Search over pressure for a specified isotopically pure lattice thermal conductivity at 300 K of AlAs (zinc blende)

The question is at which pressure the isotopically pure lattice thermal conductivity at 300 K of AlAs (zinc blende) reaches 74.63 W/(m K), within 0.07 W/(m K). Calculations with PET-OMat-S in UPET are used to answer it. Calculations could be carried out only at the following settings: 0, 0.5, 1, 1.5 and 2 GPa.

The first run, at 0 GPa, gave 73.81 W/(m K). Since the first run already sat at the end of the range and fell short of the target, the only settings left to test are on the opposite side. Setting 0.5 GPa was taken next and gave 74.08 W/(m K). A straight line through the last two runs reaches the target at about 1.52 GPa. The nearest available setting, 1.5 GPa, gave 74.67 W/(m K). The target is thus met within the tolerance, and the search concludes.